## Crystals of space group P312: search for a set band gap

This search looked for a crystal among 13 crystals of space group P312 whose band gap came to 2.162 eV within 0.200 eV, calculating each candidate in turn with r2SCAN in VASP. Each candidate was listed with its mean atomic mass, which was known beforehand.

| candidate | mean atomic mass (u) |
|---|---|
| CdMoSiO6 | 36.9 |
| Al7Pt3WMo | 87.8 |
| Ta6CN2 | 125.1 |
| BaWMoO6 | 57.0 |
| TiSnO4 | 38.4 |
| Ti3GeO8 | 28.7 |
| CaHfMoO6 | 45.6 |
| CaTiMoO6 | 31.1 |
| TiGeO4 | 30.7 |
| LaCrTeO6 | 46.1 |
| Hf6CO | 137.4 |
| MoSnPbO6 | 57.5 |
| HfGeO4 | 52.5 |

The choice of candidates followed earlier results for crystals of space group P312, in which a higher mean atomic mass mostly came with a smaller band gap.

The first candidate, Ta6CN2, gave a band gap of 0.000 eV.

A result that low called for a lower mean atomic mass. The next candidate, MoSnPbO6, with a mean atomic mass of 57.5 u, gave 1.081 eV.

The value lay below the target. CdMoSiO6, with a lower mean atomic mass of 36.9 u, was calculated next and gave 2.129 eV.

The target was met by CdMoSiO6, at 2.129 eV, after three runs.